Matching a formation energy specification within crystals that contain germanium

Using SevenNet 0.13.0 with SevenNet-l3i5+D3(BJ), 10 crystals that contain germanium are screened one at a time for a formation energy of -2.735 eV/atom, within 0.090 eV/atom.

Known values of the volume per atom, from earlier calculations, are as follows.

```
candidate    structure  volume per atom (Å³)
SiGeO4            F222                15.074
SiGe2P3             Cm                19.926
Zr2SiGeO8           Pm                10.874
GeO2            P6_422                16.548
Ga4GeO8           C2/m                11.114
GeSn3Bi4O14       R-3m                13.419
Sc2TiGeO7       Cmc2_1                10.918
Hf2GeSnO8         Immm                11.777
Si3GeO8             C2                14.056
ZnGeN2          Pna2_1                11.486
```

As earlier results for crystals that contain germanium show, a larger volume per atom usually means a higher formation energy. Candidates are chosen with this in mind. Hf2GeSnO8 was calculated first and gives -2.628 eV/atom. Too high. Moving to a smaller volume per atom, the next candidate is ZnGeN2 (11.486 Å³), which gives -0.329 eV/atom. Against expectation, ZnGeN2 lands further from the target. Volume per atom alone does not decide the outcome, and the search goes on. Next, Zr2SiGeO8, picked for its smaller volume per atom of 10.874 Å³ because the last value was too high. It returns -2.665 eV/atom. The crystal meets the requirement, so no further candidates are checked. Total: three runs.